## Finding the share of Li replaced by Na that brings LiCoO2 (R-3m) to a chosen volume per atom

This search asks which share of Li replaced by Na gives LiCoO2 (R-3m) a volume per atom of 8.1 Å³, to within 0.1 Å³. Each step is a PBEsol calculation in VASP 6.6.1. Only the settings 0, 33.3, 66.7 and 100 % are available for calculation.

At 0 %, the calculation returns 7.9 Å³. No setting lies past the first one, and that first run gives a value that is too low. The search therefore turns to the remaining side and tries 66.7 %, which produces 8.9 Å³. The results at 0 % and 66.7 % enclose the target. At 33.3 %, between the two, the value is 8.4 Å³. The target of 8.1 Å³ falls in the gap between neighbouring settings 0 % and 33.3 %, and both results miss it by more than the tolerance. The search therefore settles on the nearer one, 0 %, with 7.9 Å³, and notes that a straight line between the two results meets the target at about 13 %.